The goal is a density of 8.853 g/cm³ for WSeS (R3m), give or take 0.020 g/cm³. The question is what pressure gets there. We use vdW-DF-cx calculations in Quantum ESPRESSO 7.5 to find out. Runs were possible at a fixed set of settings only. These were 0, 1, 2 and 3 GPa.

A first calculation at 2 GPa gives 9.000 g/cm³. The current value is too high. Here the physics helps, since pressure raises the density. The next setting is therefore 1 GPa. It gives 8.848 g/cm³. The value is within the tolerance. No further runs are needed.